The task is to find, among 12 crystals of space group R-3m, a crystal with a mean nearest-neighbour distance of 2.90 Å, within 0.04 Å. The mean nearest-neighbour distance is computed for one candidate after another, using MS2 in VASP 6.6.1.

The mean atomic mass of each candidate is already known. It is listed below.

```
candidate  mean atomic mass (u)
FePd                         81
CsLuS2                       93
CsLaS2                       84
CuBiBr4                      99
Ag                          108
CuBiF4                       58
CuBiH4                       46
CuBiCl4                      69
B6As                         20
Cs2O                         94
MnS                          43
Ta2Nb3N5                     71
```

Earlier results give us a guide for crystals of space group R-3m. The mean atomic mass and the mean nearest-neighbour distance mostly rise together in them. So a higher mean atomic mass points to a larger mean nearest-neighbour distance.

The search begins with CuBiCl4, which gives 2.42 Å. The result falls short of the target. The next candidate should have a higher mean atomic mass. We take CuBiBr4, whose mean atomic mass is 99 u, and obtain 2.54 Å. The last result lies below the target. We pick Ag, since its mean atomic mass of 108 u is higher. Its result is 2.88 Å. The result agrees with the target 2.90 Å within the tolerance. The search ends with this crystal after three runs.